**A wanted effective electron mass among crystals of space group I-42d that contain sulfur**

Here, 11 crystals of space group I-42d that contain sulfur are candidates. One of them should have an effective electron mass of 0.201 mₑ, within 0.010 mₑ. The candidates are calculated one by one with r2SCAN, using the unnamed plane-wave code. For each candidate, band gap has already been calculated. The results are given in the table.

| candidate | band gap (eV) |
|---|---|
| Ga2GeS | 1.18 |
| SiS2 | 3.53 |
| LiGaS2 | 3.63 |
| AlAuS2 | 1.27 |
| InAgS2 | 0.82 |
| NaGaS2 | 3.28 |
| MgHgS2 | 1.70 |
| LiBS2 | 2.82 |
| AgBS2 | 2.35 |
| NaAlS2 | 4.36 |
| GaAuS2 | 0.36 |

Among crystals of space group I-42d that contain sulfur, a larger band gap has mostly been found together with a larger effective electron mass. The choice of candidates is guided by this. The first choice is AgBS2, with a result of 0.371 mₑ. The value is too high. The next candidate, InAgS2, has a smaller band gap (0.82 eV). For it, 0.130 mₑ is obtained. The target is placed at a band gap of about 1.27 eV by a straight line. The nearest candidate left is AlAuS2, with 1.27 eV. It gives 0.195 mₑ. With this crystal, the search is complete after three runs.